The question is which of 12 crystals that contain cobalt has a density of 7.117 g/cm³, within 0.200 g/cm³. I calculated the density for one candidate at a time, with WC in SIESTA 5.4.2. The mean atomic mass is already known for each candidate. Here it is:

| candidate | mean atomic mass (u) |
|---|---|
| CoGe (P2_13) | 66 |
| Fe3Co2Ni (P4/mmm) | 57 |
| CoPd (P4/mmm) | 83 |
| NaCoO2 (R-3m) | 28 |
| ZrHfCo4Si3Ge (Amm2) | 66 |
| ZrHfCo4Si2Ge2 (Amm2) | 71 |
| La2MnCoO6 (R-3) | 49 |
| Fe3CoB4 (Pm) | 34 |
| CoWP (Pnma) | 91 |
| FeCoNiPd (P2/m) | 70 |
| Co3Bi2S2 (C2/m) | 94 |
| CoNiSi2 (Pmn2_1) | 43 |

Earlier results tell us something about crystals that contain cobalt. When the mean atomic mass is higher, the density is mostly higher too. I relied on that.

NaCoO2 came first. Its density is 5.043 g/cm³.

That is too low. So the next candidate has a higher mean atomic mass: CoNiSi2, at 43 u. It gives 6.146 g/cm³.

The linear estimate from the last two results points to a mean atomic mass near 56 u. The closest remaining candidate is Fe3Co2Ni, with 57 u. Its result is 8.570 g/cm³.

A straight line through the last two results puts the target at a mean atomic mass of about 49 u. La2MnCoO6 comes nearest among those left, at 49 u. It gives 7.118 g/cm³.

So this is the crystal that meets 7.117 g/cm³.